# Finding the strain along [100] under uniaxial stress that gives HfNbN2 (P4/mmm) a chosen volume per atom

Calculations with PBEsol in CP2K are used to find the strain along [100] under uniaxial stress at which the volume per atom of HfNbN2 (P4/mmm) comes to 11.016 Å³, within 0.005 Å³. The available runs cover -1, 0, +1 and +2 % and nothing in between.

Starting from -1 %, the calculation gives 10.953 Å³.
It is known that stretching a crystal usually gives it more volume. With the current value too low, the search moves to +1 % and obtains 11.019 Å³.
With the target reached within the tolerance, no further runs are needed. In total the search took two runs.